Which of these 12 crystals with the zinc-blende structure has a density of 7.3 g/cm³, within 0.2 g/cm³? I answered this with r2SCAN+SOC calculations in VASP, one candidate after another. The mean atomic mass is already known for every candidate and is listed below.

| candidate | mean atomic mass (u) |
|---|---|
| GePb | 139.9 |
| ZnTe | 96.5 |
| GaSb | 95.7 |
| AlSb | 74.4 |
| SnC | 65.4 |
| BP | 20.9 |
| InP | 72.9 |
| BeTe | 68.3 |
| HgTe | 164.1 |
| InSb | 118.3 |
| InN | 64.4 |
| SiC | 20.0 |

Among crystals with the zinc-blende structure, a higher mean atomic mass has mostly gone with a higher density in earlier results, so I let that guide which candidate to try. Starting with SnC, I obtain a density of 6.7 g/cm³. Too low, so I move to a higher mean atomic mass and pick AlSb (74.4 u). The result is 4.2 g/cm³. AlSb did not behave as the rule of thumb predicts and moved the value away from the target. I conclude that the mean atomic mass is not everything and continue. To bring the value up I go to a higher mean atomic mass: GePb at 139.9 u gives 7.2 g/cm³. The result is close enough to 7.3 g/cm³, which makes this the crystal I was after.